## Locating a crystal with a specified minimum direct gap among crystals that contain zirconium

To find a crystal among 16 crystals that contain zirconium with a minimum direct gap of 5.6 eV, within 0.2 eV, the candidates were calculated one by one with GLLB-SC, using GPAW 26.7.0. The crystal structures had been relaxed with PBE+D3(BJ) before these calculations were made. The table below gives the mean atomic mass of every candidate, which was known beforehand.

| candidate | mean atomic mass (u) |
|---|---|
| Zr2HfSe6 (R-3) | 92.75 |
| ZrTiI2N2 (Pmm2) | 70.15 |
| ZrSnS4 (P3m1) | 56.36 |
| ZrMo2O8 (P-3m1) | 37.37 |
| ZrPCl (P3m1) | 52.55 |
| ZrHfCl4F4 (P2) | 48.75 |
| ZrHfS6 (Pm) | 57.76 |
| Zr2PtSnS8 (C2/m) | 62.73 |
| ZrHf2Se4S2 (Cm) | 92.02 |
| ZrHfSe2S2 (P2/m) | 81.96 |
| Zr3HfSe7S (P3m1) | 86.42 |
| ZrSn2S6 (P-3m1) | 57.89 |
| ZrSeS (C2/m) | 67.42 |
| ZrHfSi2O8 (Amm2) | 37.82 |
| ZrSeS (P3m1) | 67.42 |
| ZrSeS (P2/m) | 67.42 |

Earlier results for crystals that contain zirconium showed that those with a higher mean atomic mass mostly had a smaller minimum direct gap, and this guided the choice of candidates.

The calculation for ZrHfS6, the first candidate, gave 2.1 eV.

To bring the value up, the search moved to a lower mean atomic mass: ZrMo2O8, with 37.37 u, gave 5.5 eV.

With this result the crystal being looked for had been found, after two runs.